Search among 14 arsenic-doped crystals for a substitution energy of 1.30 eV within 0.10 eV, calculating one candidate at a time with PET-OMAD-S+D3(BJ) in UPET 0.3.1.

The table gives the change in volume per atom of each candidate, taken from earlier calculations.

\begin{tabular}{lrrr}
\hline
candidate & crystal structure & defect & change in volume (\%) \\
\hline
WMoSe4 & P-6m2 & As-doped, cell of 24 atoms & -0.423 \\
WMo3S8 & Pmm2 & As-doped, cell of 24 atoms & 0.599 \\
Zn6Se5S & Cm & As-doped, cell of 24 atoms & 0.032 \\
TaP & I4\_1md & As-doped, cell of 36 atoms & 0.576 \\
Mo2TeSe3 & P3m1 & As-doped, −1.5\% biaxial strain in the (0001) plane, cell of 54 atoms & -0.218 \\
Zn3Hg2S5 & R3m & As-doped, cell of 30 atoms & 0.913 \\
In2SbP & P-4m2 & As-doped, cell of 32 atoms & -1.276 \\
GeSiC2 & P-6m2 & As-doped, cell of 36 atoms & 1.970 \\
WSeS & P3m1 & As-doped, cell of 48 atoms & 0.337 \\
Si7Ge2C3 & Cm & As-doped, cell of 36 atoms & 0.158 \\
CdS & zinc blende & As-doped, cell of 32 atoms & 0.809 \\
Ti4GeC3 & P-43m & As-doped, cell of 32 atoms & -0.061 \\
MgZnCdTe3 & P6\_3mc & As-doped, cell of 36 atoms & -1.185 \\
Hg4Te3S & P-43m & As-doped, cell of 32 atoms & -1.497 \\
\hline
\end{tabular}

Among arsenic-doped crystals, a larger change in volume per atom has mostly gone with a higher substitution energy in earlier results. The choice follows this.

1. Run 1 is As-doped Hg4Te3S, with substitution energy at 0.77 eV.
2. That is too low, so the next candidate has a larger change in volume per atom: As-doped MgZnCdTe3, with −1.185 %. It gives 1.35 eV.

This is the crystal sought, found after two runs.